# Locating the pressure that yields a desired lattice parameter a for TiAlBi2O6 (Fm-3m)

Using VASP 6.6.1 with r2SCAN, we search for the pressure that brings the lattice parameter a of TiAlBi2O6 (Fm-3m) to 7.672 Å within 0.005 Å. Calculations are available only at 0, 3, 6 and 9 GPa.

At 0 GPa, the initial calculation yields 7.711 Å.

6 GPa is chosen next because the value is too high and pressure usually shortens the lattice parameters. This run gives 7.638 Å.

From a straight line through the last two runs, the target lies near 3.2 GPa. Running at the nearest setting, 3 GPa, yields 7.673 Å.

The search is complete after three runs, since this value matches the target within the tolerance.